The aim here is a mean nearest-neighbour distance of 2.531 Å for InP (zinc blende), accurate to 0.002 Å, and the setting to vary is the biaxial strain in the (001) plane. All runs use Vashishta in LAMMPS. We should keep in mind that runs can only be made at the following settings: -3, -1.5, 0, +1.5 and +3 %.

The first run, at 0 %, gives 2.541 Å. The value so far is too high. Since stretching a crystal usually moves its atoms apart, the next setting should lie on the side this indicates, and so we take -1.5 %, which gives 2.530 Å. That lies within the tolerance of the target, so the search ends here. If we interpolate between the runs, the value of exactly 2.531 Å falls near -1.36 %.